Reaching a target volume per atom for Ba3SrCu4O8 (Cm) by varying the biaxial strain in the (010) plane

This section asks which biaxial strain in the (010) plane gives Ba3SrCu4O8 (Cm) a volume per atom of 16.126 Å³, within 0.030 Å³. Each run is a PBEsol calculation in Quantum ESPRESSO. The calculations are limited to a fixed set of settings, namely 0, +1, +2 and +3 %.

The search begins at +1 %, with a result of 15.928 Å³.

So far the value is too low. Since stretching a crystal usually gives it more volume, the next run moves to the side that this points to, with +2 %, and gives 16.144 Å³. This is close enough to the target of 16.126 Å³, within the tolerance, and the search ends after two runs.